The minimum direct gap of Na4Mg2SeS3 (Fmm2) is to be brought to 2.543 eV, within 0.005 eV, by choosing the strain along [010] under uniaxial stress. PBEsol calculations in VASP are used. Calculations are available only at 0, +1.5, +3 and +4.5 %.

The search starts at 0 %. This gives 2.557 eV.
A result that is too high at an extreme setting leaves settings on one side only. The search therefore continued with +1.5 %. This run gave 2.544 eV.
The value is within the tolerance of the target, so the search stopped.